The question is at which biaxial strain in the (001) plane the volume per atom of Sr2CuO3 (Immm) reaches 15.20 Å³, within 0.02 Å³. Calculations with PET-OMat-S in UPET answer it. Runs are available only at 0, +0.5, +1 and +1.5 %.

The first setting is 0 %. It gives 14.88 Å³.

The last result was too low. The next setting was chosen on the side indicated by a known effect. That effect is that stretching a crystal usually gives it more volume. With +1 %, the value is 15.08 Å³.

The last two runs, joined by a straight line, point to about +1.60 %. The next run is at +1.5 %, the nearest setting. It gives 15.19 Å³.

This value lies close enough to the target of 15.20 Å³. The search is complete.

Each run described above appears in the table below. The order is the order of computation.

| strain (%) | volume per atom (Å³) |
|---|---|
| 0 | 14.88 |
| 1 | 15.08 |
| 1.5 | 15.19 |